**Locating the biaxial strain in the (001) plane at which Ni5Pd3 (I4/mmm) attains a given strain normal to the plane**

For Ni5Pd3 (I4/mmm), the biaxial strain in the (001) plane is sought at which the strain normal to the plane equals 0.722 % to within 0.100 %. The calculations employ MACE-MPA-0 and were run in MACE. Calculations can be carried out only at the following settings: -1, -0.5, +0.5 and +1 %.

The initial run was made at -1 % and produced 1.316 %. It is established that a crystal that is stretched in a plane usually gets thinner across it. Given that the value so far is too high, the next setting to examine is +0.5 %, and its result is -0.647 %. A linear estimate from the last two results places the target at about -0.55 %. The run was made at -0.5 %, the closest setting available, and yielded 0.653 %. The result is within the tolerance, so no further runs are required.

For reference, all runs reported so far are summarised in the table below, in order of execution.

\begin{tabular}{lr}
\hline
strain (\%) & normal strain (\%) \\
\hline
-1 & 1.316 \\
0.5 & -0.647 \\
-0.5 & 0.653 \\
\hline
\end{tabular}